## Screening crystals of space group P-6m2 for a target refractive index

We search 10 crystals of space group P-6m2 for a refractive index of 2.09, within 0.06, with one r2SCAN calculation in the unnamed plane-wave code per candidate. Earlier calculations give the following values of band gap for the candidates.

| candidate | band gap (eV) |
|---|---|
| Pb4Se3S | 1.461 |
| KCdCO3F | 2.676 |
| La2HSeSF | 2.304 |
| HfSiO4 | 5.322 |
| La2HSe2F | 2.233 |
| La2HS2F | 2.402 |
| KCaCO3F | 4.973 |
| KSrCO3F | 4.720 |
| Mg4Se3S | 2.902 |
| WN2 | 1.246 |

Since earlier results for crystals of space group P-6m2 show that a larger band gap mostly goes with a lower refractive index, the choice follows this trend.

First, KCaCO3F is calculated, giving 1.53. Being too low, the result calls for a smaller band gap. KSrCO3F, with 4.720 eV, gives 1.50. KSrCO3F moved away from the target despite the rule of thumb, showing that the band gap does not decide alone. The search continues. A smaller band gap should raise the result, so Mg4Se3S (2.902 eV) is calculated next, giving 2.12. This crystal matches the target of 2.09 within tolerance and is the one sought, found after three runs.